## Finding a crystal with a given formation energy among crystals of space group P-4

This search looks among 13 crystals of space group P-4 for a formation energy of -0.57 eV/atom within 0.10 eV/atom. Candidates are taken one by one, and each is calculated with PBEsol in VASP.

The mean nearest-neighbour distance of each candidate is known from earlier calculations and is listed in the table below.

| candidate | mean nearest-neighbour distance (Å) |
|---|---|
| Sr3CaTi2Pb2O12 | 2.0872 |
| TaNb2PO10 | 1.7208 |
| NaLi3Ga4S8 | 2.3338 |
| GaCuSeS | 2.3159 |
| ZnSnAsP | 2.4343 |
| TaNb2AsO10 | 1.7799 |
| Ta3VSe10 | 2.3386 |
| AlCuTeS | 2.3928 |
| ZnSnSbAs | 2.5673 |
| Ta3VO10 | 1.8007 |
| La2Y2ScAl3O12 | 1.9901 |
| Al2Ga2SbAsP2 | 2.4126 |
| Ti3SnTe8 | 2.7136 |

Among crystals of space group P-4, a larger mean nearest-neighbour distance has mostly gone with a higher formation energy in earlier results. This guides which candidate to try next.

TaNb2AsO10 is the first candidate. Its result is -2.35 eV/atom. Because the last result is too low, the next choice is GaCuSeS, a crystal with a larger mean nearest-neighbour distance (2.3159 Å). It gives -0.53 eV/atom. This crystal meets the target within the tolerance, and no further candidates need to be checked.